## Screening crystals that contain zinc for a target effective electron mass

The target was an effective electron mass of 0.48 mₑ, within 0.02 mₑ, and the candidates were 11 crystals that contain zinc. I calculated them one at a time with PBE in VASP 6.6.1. I started from the band gap values that earlier calculations had produced for the candidates:

```json
[
  {"candidate": "MgZnB4C4", "structure": "P2/m", "band gap (eV)": 0.6},
  {"candidate": "ZnGaInTe4", "structure": "I-4", "band gap (eV)": 0.9},
  {"candidate": "Mg3Zn4CdS8", "structure": "Pm", "band gap (eV)": 2.2},
  {"candidate": "Mg2Zn2H5F3", "structure": "Cm", "band gap (eV)": 2.4},
  {"candidate": "Zn7HgTe7Se", "structure": "Pm", "band gap (eV)": 0.4},
  {"candidate": "ZnCd3Te2Se2", "structure": "Cm", "band gap (eV)": 0.4},
  {"candidate": "ZnAlInO4", "structure": "Imma", "band gap (eV)": 2.0},
  {"candidate": "Zn2Cd4Se3S3", "structure": "P3m1", "band gap (eV)": 0.6},
  {"candidate": "Ba3Nb2ZnO9", "structure": "P-3m1", "band gap (eV)": 2.9},
  {"candidate": "MgZnF4", "structure": "I4_1/amd", "band gap (eV)": 4.3},
  {"candidate": "Zn3TeSe2", "structure": "Imm2", "band gap (eV)": 0.9}
]
```

I relied on a trend seen in earlier results for crystals that contain zinc: a larger band gap mostly came with a larger effective electron mass. The first candidate was Zn3TeSe2, and its effective electron mass came out as 0.08 mₑ. That was too low, so I took a crystal with a larger band gap next: Ba3Nb2ZnO9, with a band gap of 2.9 eV. It gave 0.92 mₑ. A linear estimate from the previous two results put the target at a band gap near 1.9 eV. Next was ZnAlInO4, whose band gap of 2.0 eV was the closest left, and it came out at 0.24 mₑ. Joining the last two results with a straight line gave about 2.3 eV for the band gap needed. I picked Mg3Zn4CdS8 (2.2 eV), the nearest one left, and got 0.20 mₑ. The step to Mg3Zn4CdS8 led away from the target, against expectation, so the band gap did not tell the whole story. The search continued. Since the value was too low, I went for Mg2Zn2H5F3, with a larger band gap of 2.4 eV. It came out at 0.47 mₑ. The result was within the tolerance, so the search among the crystals ended here after five runs.